Among 11 crystals of space group Pm that contain phosphorus, I searched for one with a formation energy of −0.483 eV/atom, within 0.030 eV/atom. The calculations used PBE in VASP, one candidate per run.

Each candidate's volume per atom is known from earlier calculations, as follows:

| candidate | volume per atom (Å³) |
|---|---|
| Mg3Co11As6P | 13.11 |
| Al3InAsPN2 | 17.19 |
| Sn3P2N2 | 20.80 |
| Sc4Ga3PN8 | 12.76 |
| CrFe3P2 | 11.07 |
| Pr2Cr12P7 | 13.92 |
| In3SbAsP | 30.71 |
| Si3P2N2 | 13.69 |
| MnCr2P3 | 12.19 |
| Ge3P2N2 | 16.46 |
| Ga4SbAsP2 | 23.79 |

Earlier results tell us something about crystals of space group Pm that contain phosphorus. When the volume per atom is larger, the formation energy is mostly higher too. I relied on that.

1. The first candidate is In3SbAsP. Its formation energy comes out as −0.161 eV/atom.
2. The value is too high. Next came Ga4SbAsP2, with a smaller volume per atom of 23.79 Å³. That gives −0.273 eV/atom.
3. Too high, so I picked Sn3P2N2, whose volume per atom is smaller at 20.80 Å³. Its result is 0.297 eV/atom.
4. With Sn3P2N2, the rule of thumb failed. Other factors besides volume per atom matter here. Being above the target, this calls for a smaller volume per atom. The next candidate is therefore CrFe3P2, whose volume per atom of 11.07 Å³ leads to −0.504 eV/atom.

That settles it, after four runs in total.